The question addressed here is which strain along [100] under uniaxial stress gives Ti3NbSi8 (Pmm2) a mean nearest-neighbour distance of 2.494 Å, to within 0.001 Å. Runs are carried out with PBEsol in GPAW 26.7.0. It should be borne in mind that the workflow permits runs at -2, -1, 0, +1 and +2 % alone.

At +1 %, the starting point, the result is 2.504 Å. The value so far is too high. Since stretching a crystal usually moves its atoms apart, the next setting lies on the side this indicates, and 0 % gives 2.499 Å.

On a linear estimate from the two most recent runs, the target lies near −1.0 %. A run at −1 %, the nearest available setting, gives 2.494 Å. The target is reached to within tolerance, and the search ends.